We look among 9 crystals of space group Pnnm for a product of resistivity and mean free path of 17.01 ×10⁻¹⁶ Ω m², within 0.40 ×10⁻¹⁶ Ω m². The product of resistivity and mean free path is computed for a single candidate at a time, using PBEsol in the unnamed code. Earlier calculations supply one number per candidate: its volume per atom. The table gives these numbers.

| candidate | volume per atom (Å³) |
|---|---|
| PtGe2 | 17.4 |
| Nb2C | 13.7 |
| Ta2C | 13.6 |
| PtSi2 | 15.8 |
| W2C | 12.3 |
| PtSn2 | 22.7 |
| Pt2B | 12.9 |
| Rh2B | 11.7 |
| Mo2C | 12.2 |

Earlier results give a useful hint, at least for crystals of space group Pnnm. The volumes per atom and products of resistivity and mean free path mostly move together. So a candidate with a larger volume per atom likely has a larger product of resistivity and mean free path.

Mo2C comes first. It gives 7.59 ×10⁻¹⁶ Ω m². That falls short. Next is PtGe2, whose volume per atom is larger at 17.4 Å³. The calculation yields 17.12 ×10⁻¹⁶ Ω m². So the search has found its crystal. It took two runs.